Among 8 crystals of four elements, which one reaches a minimum direct gap of 3.20 eV within 0.10 eV? vdW-DF-C09 calculations in SIESTA 5.4.2 test one candidate at a time. The table lists the known mean atomic mass of every candidate.

| candidate | structure | mean atomic mass (u) |
|---|---|---|
| Ba2TaAlO6 | Fm-3m | 57.9 |
| Sr2TiSnO6 | Fm-3m | 43.8 |
| Ba2TiSnO6 | Fm-3m | 53.7 |
| SrTi2SnO6 | P4/mmm | 39.8 |
| Ca2TiSnO6 | Fm-3m | 34.3 |
| InBSbP | R3m | 69.6 |
| InBiTeSe2 | R3m | 121.9 |
| Ga2In2AsP3 | R3m | 67.1 |

Earlier results for crystals of four elements show that those with a higher mean atomic mass mostly have a smaller minimum direct gap. This guides the choice among the candidates.

First comes SrTi2SnO6. Its minimum direct gap is 1.69 eV.

To raise the result, a crystal with a lower mean atomic mass is taken: Ca2TiSnO6 (34.3 u). Its result is 3.24 eV.

Its result meets the target of 3.20 eV within the tolerance, and the search among the crystals ends.